# Which of the crystals that contain copper has the wanted density?

We looked for a crystal among 9 crystals that contain copper whose density is 4.7 g/cm³, with a tolerance of 0.2 g/cm³. Each candidate was calculated in turn with MACE-MPA-0 in MACE. Here is the mean atomic mass of each candidate, which is known before the search starts.

```
candidate  structure  mean atomic mass (u)
CaCu2O3         Pmmn                  35.9
MgCu5O6           Cm                  36.5
Al2CoCu         P3m1                  44.1
ScGaCu2O4       C2/m                  38.2
Li2InCu        F-43m                  48.1
NiCu3Pt2       P-3m1                 106.6
Al2CuRu       P4/mmm                  54.6
CuAu3Sn4        C2/m                 141.2
Al6Cu2Ru      I4/mmm                  43.3
```

Previous results for crystals that contain copper suggest that the mean atomic mass and the density tend to rise together: a higher mean atomic mass mostly means a higher density. We let this guide our choice.

1. For CuAu3Sn4, our first candidate, we get a density of 10.3 g/cm³.
2. The result is too high. Al2CuRu, with a mean atomic mass of 54.6 u, is a candidate with a lower mean atomic mass, and it gives 6.8 g/cm³.
3. The value is above the target, so we picked CaCu2O3, which has a lower mean atomic mass (35.9 u). Its result is 4.7 g/cm³.

This matches 4.7 g/cm³ within the tolerance, so the search is over.